The aim is to find the biaxial strain in the (001) plane that brings the mean nearest-neighbour distance of Fe2Si5 (P4/mmm) to 2.3557 Å with a tolerance of 0.0010 Å. Calculations are carried out at the PET-OMAD-S level in UPET. Runs are available exclusively at -3, -1.5, 0, +1.5 and +3 %, and no intermediate settings were examined.

The search begins at 0 %, where the value is 2.3449 Å.

The result to date is too low. It is established that stretching a crystal usually moves its atoms apart, so the search continues with +3 %, for which a value of 2.3560 Å is obtained. As this matches 2.3557 Å within the tolerance, the procedure is complete after two runs.